Which pressure gives TiAl (WC type) a mean nearest-neighbour distance of 2.764 Å, within 0.006 Å? To find out, we ran PBEsol calculations in VASP 6.6.1 at several settings. The available settings for this search are 0, 4, 8 and 12 GPa, so the answer has to be taken from these alone.

At 0 GPa, the starting point, the result is 2.833 Å. With the value too high, the choice of the next setting follows from the fact that pressure usually brings the atoms closer together. Accordingly, 8 GPa is tried next, and it yields 2.777 Å.

Since the result is closer but still short of the target, we continue to 12 GPa, which yields 2.748 Å. Since the settings 8 GPa and 12 GPa are neighbours and their results bracket the target of 2.764 Å without either falling within the tolerance, no available setting satisfies the requirement. The closest is 8 GPa, which gives 2.777 Å. A straight-line estimate puts the target at about 9.8 GPa.

The table below lists all runs described above, in the order in which they were made.

```
pressure (GPa)  mean nearest-neighbour distance (Å)
0                                             2.833
8                                             2.777
12                                            2.748
```